The aim is to find, among 9 crystals of the NiAs type, one with a formation energy of 1.346 eV/atom, to within 0.040 eV/atom. Candidates are calculated one after another with r2SCAN+D3(BJ), using GPAW. For each candidate, the volume per atom is already available from earlier work. The table lists them.

<table>
<tr><th>candidate</th><th>volume per atom (Å³)</th></tr>
<tr><td>ZnSe</td><td>18.57</td></tr>
<tr><td>BeTe</td><td>18.91</td></tr>
<tr><td>AsS</td><td>18.34</td></tr>
<tr><td>GeC</td><td>10.33</td></tr>
<tr><td>GaTe</td><td>24.75</td></tr>
<tr><td>CdSe</td><td>22.79</td></tr>
<tr><td>GaN</td><td>9.59</td></tr>
<tr><td>MgSe</td><td>20.17</td></tr>
<tr><td>GaSe</td><td>20.30</td></tr>
</table>

Earlier results for crystals of the NiAs type show that those with a larger volume per atom mostly have a lower formation energy. This guides the choice of the next candidate.

We start with AsS. Its formation energy comes out as 0.292 eV/atom. Since the value lies below the target, we take GeC, whose volume per atom is smaller at 10.33 Å³. Its result is 1.333 eV/atom. Since this lies within the tolerance, the search ends with this crystal.